Tuning the volume per atom of AlGa2As3 (I-4m2) by strain along [100] under uniaxial stress

Target: a volume per atom of 22.95 Å³ for AlGa2As3 (I-4m2), within 0.01 Å³. Parameter: strain along [100] under uniaxial stress. Method: PET-MAD-S 1.6 in UPET 0.3.1. Permitted settings for the runs: 0, +0.75, +1.5 and +2.25 %.

The search starts at 0 %, with a result of 22.86 Å³.

The current result is too low. Since stretching a crystal usually gives it more volume, the next run uses +1.5 %, on the side this indicates. It gives 23.04 Å³.

A straight line through the last two runs reaches the target at about +0.75 %. The nearest available setting is +0.75 %, which gives 22.95 Å³.

This is within the tolerance, and the search ends.

For reference, the runs are tabulated below in the order in which they were carried out.

| strain (%) | volume per atom (Å³) |
|---|---|
| 0 | 22.86 |
| 1.5 | 23.04 |
| 0.75 | 22.95 |